The question was which of 12 films with (0001) faces had a band gap of 1.5 eV, within 0.1 eV. We calculated the band gap one candidate at a time, with PBE+D3(BJ) in CP2K.

The table shows the mean nearest-neighbour distance of the candidates, as found in earlier calculations.

| candidate | crystal structure | film | mean nearest-neighbour distance (Å) |
|---|---|---|---|
| Cs(0001) | – | 8 Å, Cs at the surface | 4.6749 |
| BaSn3(0001) | P6_3/mmc | 10.8 Å | 3.1927 |
| Te(0001) | P3_121 | 11.9 Å | 3.0897 |
| SiO2(0001) | P3_221 | 5.5 Å | 1.5791 |
| In2O3(0001) | R-3c | 7.3 Å | 2.0955 |
| Si3N4(0001) | P6_3/m | 5.9 Å | 1.6645 |
| Ge3N4(0001) | P6_3/m | 6.2 Å | 1.7995 |
| SnO2(0001) | P3_121 | 10.4 Å | 1.9649 |
| LaAl3(0001) | – | 9 Å, Al at the surface | 2.8588 |
| Ge2Sn2Br(0001) | – | 14 Å, H-capped, Br at the surface | 2.5285 |
| GeO2(0001) | P3_221 | 9.5 Å | 1.7572 |
| AlGaO3(0001) | R-3 | 8.8 Å | 1.8700 |

Earlier results for films with (0001) faces showed a pattern. Those with a larger mean nearest-neighbour distance mostly had a smaller band gap. This guided the choice.

A first calculation on Si3N4(0001) gave a band gap of 2.5 eV.

Too high. The next candidate needed a larger mean nearest-neighbour distance. In2O3(0001) had 2.0955 Å and gave 1.5 eV.

That result lay within the tolerance. This was the crystal looked for, found after two runs.